This search looks for the strain along [0001] under uniaxial stress at which TiTa2C3 (P-3m1) has a volume per atom of 10.73 Å³, within 0.01 Å³. Each run uses PET-OMAD-S in UPET. Runs are available only at -3, -1.5, 0, +1.5 and +3 %.

Run one is at 0 % and gives 10.60 Å³. The last result was too low. The next setting was chosen on the side indicated by a known effect. That effect is that stretching a crystal usually gives it more volume. With +3 %, the value is 10.73 Å³. The target of 10.73 Å³ is reached within the tolerance. The search ends here after two runs.